It was to be found at which strain along [0001] under uniaxial stress the volume per atom of ZnCu6Ge (P-6m2) comes to 11.94 Å³, within 0.01 Å³. For this, calculations were run with PBEsol in VASP. The answer has to be looked for among -1, 0, +1 and +2 %, since runs are possible at these settings only.

First, a run at 0 % was made, giving 12.00 Å³.

The run so far gave a value that is too high, and stretching a crystal usually gives it more volume. This points towards -1 %, which was run next and gave 11.94 Å³. This agrees with the target of 11.94 Å³ within the tolerance. In total, two runs were made.